### The orbital moment of the most magnetic element of CoAg (R-3m) as a function of the biaxial strain in the (0001) plane

The question here is at which biaxial strain in the (0001) plane the orbital moment of the most magnetic element of CoAg (R-3m) comes to 0.1155 μB, to within 0.0009 μB. Calculations with PBEsol in GPAW are used to find it. Keep in mind that runs are possible at -0.8, 0, +0.8 and +1.6 % and at no other settings.

At 0 %, the first calculation yields 0.1091 μB. The result falls short of the target, and we do not yet know which way to go. So we try -0.8 %, where the value is 0.1047 μB. By a linear estimate through the last two runs, the target lies near +1.16 %. The run at +0.8 %, the nearest available setting, gives 0.1137 μB. The direction was right, but the target is not yet reached. Going on to +1.6 %, we obtain 0.1182 μB. The search ends without a matching setting. The settings +0.8 % and +1.6 % are neighbours, and the target of 0.1155 μB lies between their results, but neither result falls within the tolerance. The closer of the two is +0.8 %, with 0.1137 μB. A straight line between the two results would reach the target at about +1.12 %.